## Locating a desired density of states near the Fermi level among crystals of space group P4/mmm that contain tungsten

Which of 9 crystals of space group P4/mmm that contain tungsten has a density of states near the Fermi level of 0.46 states/eV per atom, within 0.01 states/eV per atom? Candidates were calculated one after another with optB86b-vdW in VASP. Known values of the mean atomic mass for all candidates are given in the following table.

\begin{tabular}{lr}
\hline
candidate & mean atomic mass (u) \\
\hline
TiTaAl5W & 68.4 \\
NiW & 121.3 \\
Al5RhW2 & 75.7 \\
W5Mo3 & 150.9 \\
NbAl6W & 54.8 \\
RbWN2F & 63.3 \\
RbWP2F & 70.1 \\
RbWAs2F & 87.6 \\
NbWSi4 & 64.8 \\
\hline
\end{tabular}

Guided by earlier results for crystals of space group P4/mmm that contain tungsten, candidates were chosen on the basis that a higher mean atomic mass mostly goes with a higher density of states near the Fermi level among them.

1. We began with W5Mo3, whose density of states near the Fermi level comes out as 0.48 states/eV per atom.
2. Next, RbWAs2F was chosen for its lower mean atomic mass of 87.6 u, since the previous value was too high. It yields 0.57 states/eV per atom.
3. For RbWAs2F, the value departs from the target despite the rule of thumb, showing that the mean atomic mass is not all that matters. We proceeded with the search. With the value above the target, we turned to TiTaAl5W, whose mean atomic mass is lower at 68.4 u, giving 0.55 states/eV per atom.
4. Being too high, the value calls for a lower mean atomic mass. For NbAl6W, with 54.8 u, the result is 0.45 states/eV per atom.

Since its value matches the target of 0.46 states/eV per atom within the tolerance, this crystal is the one that was looked for.